The question is at which biaxial strain in the (0001) plane the density of Bi2Se3 (R-3m) reaches 7.845 g/cm³, to within 0.010 g/cm³. We answer it by calculation with LDA in CP2K. It is worth stating the constraint explicitly: the only settings available for runs are 0, +1, +2 and +3 %.

A first run at +1 % yields 7.910 g/cm³.

The value so far is too high. Since stretching a crystal usually lowers its density, the next setting should lie on the side this indicates, and so we take +3 %, which gives 7.775 g/cm³.

From a linear estimate based on the last two runs, the target should lie near +2.0 %. The run at +2 %, as close as the settings allow, gives 7.840 g/cm³.

The run at +2 % gives 7.840 g/cm³, close enough to 7.845 g/cm³, and the search ends after three runs.